The pressure at which Al2BN3 (P6_3mc) attains a prescribed volume per atom

Calculations with r2SCAN in GPAW 26.7.0 are used to find the pressure at which the volume per atom of Al2BN3 (P6_3mc) matches 8.86 Å³, with a tolerance of 0.02 Å³. Runs were possible at 0, 4, 8 and 12 GPa only, and the discussion below is confined to these settings.

As a starting point, the calculation at 0 GPa gives 9.01 Å³. At 4 GPa, the calculation gives 8.86 Å³. This setting was selected because the preceding value was too high and because pressure lowers the volume per atom. With 8.86 Å³ at 4 GPa, the target of 8.86 Å³ is met, and the search ends after two runs.